Which of 8 crystals of space group R-3m has a density of 5.316 g/cm³ within 0.200 g/cm³? Density is calculated one candidate at a time with PBEsol+U in the unnamed plane-wave code.

Each candidate with its mean atomic mass, known beforehand:

| candidate | mean atomic mass (u) |
|---|---|
| Na3CuI4 | 80 |
| ScAgO2 | 46 |
| MnTe | 91 |
| CoPdO2 | 49 |
| ScAuO2 | 68 |
| LiScO2 | 21 |
| CuScO2 | 35 |
| MnS | 43 |

Earlier results for crystals of space group R-3m show that a higher mean atomic mass mostly goes with a higher density. This guides the choice of candidates.

For MnS, the first candidate, density is 4.083 g/cm³. Since the result falls short, the next pick has a higher mean atomic mass: ScAuO2 at 68 u, yielding 8.399 g/cm³. Linear estimate for mean atomic mass: about 50 u. Next CoPdO2, the nearest remaining at 49 u: 8.121 g/cm³. The result is too high, which points to a lower mean atomic mass. The next candidate is therefore ScAgO2, with a mean atomic mass of 46 u, and it gives 5.673 g/cm³. No match found. The wanted crystal should have a mean atomic mass from 43 u to 46 u, and none of the remaining candidates lies there. The nearest result was that of ScAgO2, 5.673 g/cm³.